## Choice of the pressure for a wanted maximum atomic spin moment in CoCuAu2 (C2/m)

The pressure is sought at which the maximum atomic spin moment of CoCuAu2 (C2/m) reaches 1.661 μB, within 0.005 μB. This is answered by calculations with PBEsol in VASP. No settings other than 0, 3, 6 and 12 GPa can be used for the runs.

A first run at 12 GPa gives 1.614 μB. Too low a value was returned by the first run. That run had been made at an extreme setting. For this reason the remaining candidates all lie on one side, and 6 GPa is taken next. The result is 1.662 μB. The run at 6 GPa gives 1.662 μB. The target is met. The search took two runs. An interpolation between the runs places exactly 1.661 μB at about 6.12 GPa.